## Search over biaxial strain in the (0001) plane for a set density of MgZnCdO3 (P3m1)

The question is which biaxial strain in the (0001) plane brings the density of MgZnCdO3 (P3m1) to 6.737 g/cm³, within 0.010 g/cm³. Calculations with PBEsol in VASP 6.6.1 answer it. The available settings are -3, -2, -1 and 0 %. No others can be run.

Starting at 0 % yields 6.481 g/cm³.

The value so far is too low. It is known that stretching a crystal usually lowers its density. This points to -2 %. The run there gave 6.648 g/cm³.

The linear estimate from the last two runs is about -3.1 %. The closest setting on offer is -3 %. The result is 6.735 g/cm³.

This matches the target within the tolerance. The search ends here.